Target: a maximum zone-centre phonon frequency without LO shift of 307 cm⁻¹ ± 1 cm⁻¹ for In2AsP (P-4m2). The setting varied is biaxial strain in the (001) plane, and each run is a PBEsol calculation in the unnamed plane-wave code. The available settings are limited to -2.4, -1.2, 0, +1.2 and +2.4 %.

The search begins at 0 %, which yields 296 cm⁻¹. Being too low, the first result leaves the direction open. A second run at +2.4 % returns 288 cm⁻¹. A straight line through the last two runs reaches the target at about -3.3 %. The nearest available setting is -2.4 %, which gives 307 cm⁻¹. The value is accepted, being within the tolerance, and the search ends.

All of the runs described above are given in the following table, in the order in which they were made.

```
strain (%)	max. phonon at Γ, no LO shift (cm⁻¹)
0	296
2.4	288
-2.4	307
```